**Screening crystals of three elements for a target volume per atom**

We are given 9 crystals of three elements and wish to find one whose volume per atom lies within 0.7 Å³ of 21.8 Å³. The volume per atom is computed for a single candidate at a time, with PBE in VASP.

The table lists the candidates together with their mean atomic masses, which are already known.

| candidate | structure | mean atomic mass (u) |
|---|---|---|
| Ge4Bi2O | C2/m | 103 |
| GaIn3P4 | P-43m | 67 |
| ScB2N3 | P6/mmm | 18 |
| Sc3AlP | Cmmm | 39 |
| In3PN2 | Imm2 | 67 |
| PrAu2As3 | P4mm | 127 |
| LiReH6 | P4/mmm | 25 |
| Al3Si2B | P6/mmm | 25 |
| PdPtSe2 | Pmmm | 115 |

In earlier results for crystals of three elements, those with a higher mean atomic mass have mostly had a larger volume per atom, so we choose candidates with this in mind.

1. We begin with ScB2N3, and its volume per atom is found to be 7.8 Å³.
2. Too low, so a higher mean atomic mass is wanted. We take Ge4Bi2O (103 u), which yields 22.2 Å³.

With this result we have found the crystal sought, and the search ends.